The task is to find the biaxial strain in the (100) plane that gives Si2GeN4 (Pm) a volume per atom of 10.93 Å³, to within 0.02 Å³. The volume per atom is calculated with PET-OMAD-S in UPET. The settings open to calculation are -1.2, 0, +1.2 and +2.4 %.

Starting at 0 %, we obtain 11.09 Å³.
At this stage the value is too high. Because stretching a crystal usually gives it more volume, the search moves to -1.2 %. The result is 10.93 Å³.
This lies within the tolerance. The search ends here.